Which of 12 films that contain tellurium has a work function of 3.35 eV, within 0.08 eV? Candidates are run in turn with r2SCAN in the unnamed code.

The candidates and their mean nearest-neighbour distances, as obtained in earlier calculations, are listed here.

```
candidate         crystal structure                    film  mean nearest-neighbour distance (Å)
InMo3Te3(0001)               P6_3/m                   4.6 Å                                2.707
ZrGeTe(100)                  P4/nmm                   5.8 Å                                2.838
InTe(001)                         –  9 Å, In at the surface                                3.091
Cd4TeS3(11-20)                 R-3m                   5.8 Å                                2.708
YbTe(001)                 rock salt                   9.3 Å                                3.088
Cu2GeTe3(010)                  Imm2                  12.6 Å                                2.527
AuPd2Te6(10-10)               P-31m                  12.3 Å                                2.647
Zn2InTe3(001)                     –  9 Å, Zn at the surface                                2.817
PdTe2(111)                     Pa-3                  11.4 Å                                2.687
Cu2SiTe3(100)                  Imm2                   6.3 Å                                2.496
Cu2TeSe(110)                      –  8 Å, Te at the surface                                2.390
Pd4As4TeSe3(110)                  –  9 Å, Te at the surface                                2.460
```

In earlier results for films that contain tellurium, mean nearest-neighbour distances and work functions mostly moved in opposite directions: a larger mean nearest-neighbour distance, a smaller work function. This trend guides the selection here. Starting with Cu2SiTe3(100), the calculated work function is 5.23 eV. Above target. The next candidate, YbTe(001), has a larger mean nearest-neighbour distance of 3.088 Å and returns 2.84 eV. The value falls short of the target. Next is ZrGeTe(100), which has a smaller mean nearest-neighbour distance (2.838 Å). Result: 4.35 eV. Status after three runs: no crystal found. The results and the search rule place the mean nearest-neighbour distance of the wanted crystal between 2.838 Å and 3.088 Å, and no remaining candidate has a mean nearest-neighbour distance there. Closest so far: YbTe(001), with 2.84 eV.